# Biaxial strain in the (0001) plane needed for a chosen minimum direct gap in BN (P6_3/mmc)

Target: a minimum direct gap of 3.625 eV for BN (P6_3/mmc), within 0.020 eV. I vary the biaxial strain in the (0001) plane and calculate with rev-vdW-DF2, using Quantum ESPRESSO. I have no settings other than -1.5, 0, +1.5 and +3 % to work with.

The first run, at 0 %, gives 3.510 eV.

Too low. One run does not show which way to go, so I try +3 %. It gives 3.280 eV.

From a straight line through the last two runs: about -1.5 %. Next run at -1.5 %, the closest I can use. Result: 3.627 eV.

This is close enough to 3.625 eV. The search ends after three runs.